### Biaxial strain in the (100) plane as a means of fixing the volume per atom of Si14GePb (P-42m)

For Si14GePb (P-42m), the biaxial strain in the (100) plane is sought that gives a volume per atom of 21.108 Å³, with a tolerance of 0.050 Å³. All runs use PET-MAD-S 1.6 in UPET. No setting other than -2, -1, 0, +1 and +2 % can be used in the runs.

The first run is made at 0 % and gives 21.336 Å³. At this stage the result is too high, and stretching a crystal usually gives it more volume. Setting −1 % is therefore run next. It gives 21.101 Å³.

The value is within the tolerance, which ends the search after two runs. Exactly 21.108 Å³ would, by interpolation, correspond to about −0.97 %.